**Search of crystals that contain aluminium by longitudinal speed of sound**

We look for a crystal with a longitudinal speed of sound of 5.33 km/s, allowing 0.10 km/s. There are 12 candidates, all crystals that contain aluminium. The calculations use PET-MAD-S 1.6+D3(BJ) in UPET, one candidate at a time. The volume per atom of every candidate is known from earlier calculations. Here they are.

```
candidate   structure  volume per atom (Å³)
Sc3Al2InN6         Cm                10.491
AlInO3            R32                10.449
Al2Ga3InN6         P1                11.557
Al4SbAs3          R3m                24.116
Al3SbAsP         Imm2                23.770
Al4BSb5          Imm2                26.549
Al3GaIn2N6       P31c                12.083
Al5SbAs3P         R3m                23.299
Al4SbAs2P          Cm                23.473
Al4SbAsP2        Pmm2                22.824
YSc2AlN4         P2/m                11.419
ScAl2InN4        R-3m                 9.957
```

Earlier results for crystals that contain aluminium help here. In these, the longitudinal speed of sound is mostly lower when the volume per atom is larger. We begin with Al3GaIn2N6 and get 7.69 km/s. Above the target. The next candidate, Al5SbAs3P, has a larger volume per atom of 23.299 Å³. It gives 5.68 km/s. Linear estimate for the volume per atom: about 25.252 Å³. Nearest remaining candidate: Al4SbAs3, with 24.116 Å³. Result: 5.37 km/s. This crystal matches the target. The search ends.